### Finding the share of O replaced by S that gives Ge2SnO6 (C2) a target density

For Ge2SnO6 (C2), we seek the share of O replaced by S at which the density equals 4.55 g/cm³ within 0.06 g/cm³, using r2SCAN calculations in VASP 6.6.1. For reference, the available settings are 0, 33.3, 66.7, 83.3 and 100 %, and no others.

At 66.7 %, the first calculation yields 3.58 g/cm³. Since the result is too low and the direction is not yet known, the next run is at 100 %. It yields 3.39 g/cm³. That step led in the wrong direction. At 0 %, on the opposite side, the result is 4.52 g/cm³. The value is now close enough to 4.55 g/cm³, and the search ends after three runs.